**Candidates from crystals that contain hafnium for a required band gap**

The task is to pick out, from 11 crystals that contain hafnium, a crystal whose band gap is 3.13 eV within 0.10 eV. Candidates are run one after another with LAK in VASP 6.6.1. Before these runs the structures were relaxed with a different method, PBEsol. Each candidate's mean atomic mass, known beforehand, is listed below.

| candidate | mean atomic mass (u) |
|---|---|
| Hf2GeN4 (P2_1/m) | 69.4 |
| ScHfCu2 (P4/mmm) | 87.6 |
| Zr2HfN3 (P-3m1) | 67.2 |
| ZrHfW2N4O4 (P1) | 63.1 |
| HfNb2N3 (P-3m1) | 67.7 |
| ZrHfGe2Se8 (C222) | 87.2 |
| ZrHfCN (R3m) | 73.9 |
| HfMo (WC type) | 137.2 |
| HfTiSnPbO6 (F-43m) | 64.8 |
| SrHfAl2O6 (Imm2) | 41.6 |
| ZrHfSn2O6 (P4/mmm) | 60.3 |

Within crystals that contain hafnium, earlier results suggest that a higher mean atomic mass mostly means a smaller band gap. Candidates picked with that in mind. For Zr2HfN3, taken first, the calculated band gap is 0.00 eV. Since the last result is too low, tried SrHfAl2O6 (a lower mean atomic mass, 41.6 u) and got 4.76 eV. Linear estimate from the last two results: target near a mean atomic mass of 50.4 u. Closest remaining candidate is ZrHfSn2O6 (60.3 u). Result: 2.33 eV. Nothing found after three runs. The results and the guiding rule place the wanted mean atomic mass between 41.6 u and 60.3 u. No candidate left untried lies there. Nearest was ZrHfSn2O6, with 2.33 eV.